Worked exercise: from a list of 9 crystals of space group P4/mmm, identify one with a mean nearest-neighbour distance of 2.8023 Å, give or take 0.0300 Å. The calculations use PBE in VASP and are done one by one.

Each candidate's mean atomic mass is available in advance, and the values are set out below.

| candidate | mean atomic mass (u) |
|---|---|
| Mn3Zn2Al | 53.76 |
| Sr2VGaO6 | 39.19 |
| WMoO6 | 46.97 |
| HfWCN | 97.09 |
| ZrGe2SnO6 | 45.12 |
| NaSnBr2F | 64.10 |
| TiTa | 114.41 |
| MnCo7 | 58.43 |
| MnPdO2 | 48.34 |

Previous results for crystals of space group P4/mmm suggest that a higher mean atomic mass generally accompanies a larger mean nearest-neighbour distance. The choice of candidate is guided by this. The search opens with Sr2VGaO6, which gives 2.0587 Å. The result is below the target. The next candidate should have a higher mean atomic mass, and HfWCN, at 97.09 u, gives 2.2117 Å. To bring the value up, we move to TiTa, whose mean atomic mass of 114.41 u is higher. Its result is 2.7992 Å. This crystal is therefore the one we wanted, found after three runs.